Calculations with rev-vdW-DF2 in Quantum ESPRESSO determine the pressure at which the minimum direct gap of W3MoS8 (Imm2) comes to 1.47 eV, within 0.01 eV. Runs are available only at 0, 2, 4 and 8 GPa.

The first run, at 0 GPa, gives 1.52 eV. With the extreme setting, the first result was too high. The search therefore continued on the one remaining side with 4 GPa, which gave 1.47 eV. This is within the tolerance. The search ends after two runs.